This section looks for a Debye temperature of 336.9 K among 10 crystals that contain magnesium, with a tolerance of 9.0 K. Calculations use PET-OMat-S in UPET and are done one by one. Earlier calculations give the mean nearest-neighbour distance for each candidate. These values are listed below.

| candidate | structure | mean nearest-neighbour distance (Å) |
|---|---|---|
| MgCdHgS3 | P3m1 | 2.52 |
| LiMgPtSn | F-43m | 2.81 |
| Mg3Cu3SeS5 | P3m1 | 2.34 |
| CaMgGeSe3 | P-6 | 2.72 |
| MgHgTeSe | P4/mmm | 2.93 |
| Mg2SiGeN4 | Pc | 1.85 |
| Mg2Cd3TeSe4 | Cm | 2.65 |
| MgZnCd2O4 | Amm2 | 2.06 |
| MgMnW2O8 | P-1 | 1.92 |
| MgSn2Se2S | P-3m1 | 2.86 |

The choice is guided by earlier results for crystals that contain magnesium. In these, the Debye temperature is mostly lower where the mean nearest-neighbour distance is larger. The first candidate is CaMgGeSe3. Its Debye temperature comes out at 221.2 K. The value is below the target, so we pick a smaller mean nearest-neighbour distance. MgCdHgS3 has 2.52 Å and gives 216.9 K. Contrary to the rule of thumb, the result for MgCdHgS3 moved away from the target. The mean nearest-neighbour distance is not the only factor here. We go on. To bring the value up, a crystal with a smaller mean nearest-neighbour distance is chosen. This is Mg3Cu3SeS5 (2.34 Å), which gives 241.4 K. Too low. Next is MgZnCd2O4, whose mean nearest-neighbour distance is smaller at 2.06 Å. The result is 331.0 K. This meets the target. MgZnCd2O4 gives 331.0 K. The search took four runs.